At which share of N replaced by P does the lattice parameter a of Sc2AlGa3N6 (P31m) reach 6.75 Å, within 0.06 Å? This is answered here by calculations with PBEsol in Quantum ESPRESSO 7.5. The data set covers the settings 0, 16.7, 50, 83.3 and 100 % and no others.

The search starts at 0 %, and the value there is 5.71 Å. Run one used an extreme setting and fell short of the target. With only one direction left to try, 16.7 % came next and gave 5.87 Å. Since the last step helped but fell short, we move further, to 50 %, where the value is 6.25 Å. The last two results, joined by a straight line, reach the target at about 94 %. Taking the nearest available setting, 100 %, gives 6.85 Å. The runs at 50 % and 100 % lie on either side of the target. At 83.3 %, between them, the value is 6.71 Å. Since this lies within the tolerance, the search is finished. If one interpolates between the calculated points, 6.75 Å itself would be reached near 88.1 %.